We look among 15 films that contain magnesium for one with a density of states near the Fermi level of 0.963 states/eV per atom, within 0.030 states/eV per atom. Each candidate is calculated separately with PBE in GPAW. Before starting, it helps to collect what earlier calculations tell us about the mean nearest-neighbour distance of each candidate:

```
candidate       crystal structure                     film  mean nearest-neighbour distance (Å)
LaMgAlAu(110)               F-43m                   12.7 Å                               2.9817
Mg2ScAu(0001)                   –   8 Å, Sc at the surface                               2.8237
LiMgAgGe(110)                   –   9 Å, Mg at the surface                               2.7265
Mg4Hg2Sn3(111)                  –  12 Å, Hg at the surface                               2.8761
Mg3Zn5Cd2(100)                  –   8 Å, Cd at the surface                               2.7608
MgB2(11-20)                P6/mmm                    7.7 Å                               1.9293
Mg3Au(0001)                     –   8 Å, Mg at the surface                               2.7789
CaMg(11-20)                     –   7 Å, Ca at the surface                               3.3156
Mg3Zn5Al2(100)                  –   8 Å, Al at the surface                               2.6759
Ca6MgAu(010)                 C2/m                    8.7 Å                               3.1355
Mg3Cd(0001)                     –  10 Å, Cd at the surface                               3.1374
Mg2Zr9Al(111)                   –   8 Å, Mg at the surface                               2.9990
Li2Mg(100)                   Cmcm                    7.3 Å                               2.8227
MgIn(110)                  P4/mmm                   11.6 Å                               3.1738
MgAl2(010)                   Cmmm                    6.3 Å                               2.8774
```

Earlier results for films that contain magnesium show that those with a larger mean nearest-neighbour distance mostly have a higher density of states near the Fermi level. We use this to decide which candidate to try next.

The first calculation, for LaMgAlAu(110), gives 0.583 states/eV per atom. The result is below target, so CaMg(11-20), with a larger mean nearest-neighbour distance of 3.3156 Å, is next. It gives 0.979 states/eV per atom. This is the crystal that meets the target of 0.963 states/eV per atom, so the search is complete.